I looked for the biaxial strain in the (0001) plane at which MgZnO2 (P3m1) has a volume per atom of 11.70 Å³, within 0.02 Å³. The runs used PBEsol in VASP. Keep in mind that the settings are limited to -1.5, 0, +1.5 and +3 %.

I started at 0 %. That gave 11.86 Å³.

The value so far is too high. We know that stretching a crystal usually gives it more volume. So I tried -1.5 % next. It gives 11.69 Å³. This lies within the tolerance of the target. The search took two runs.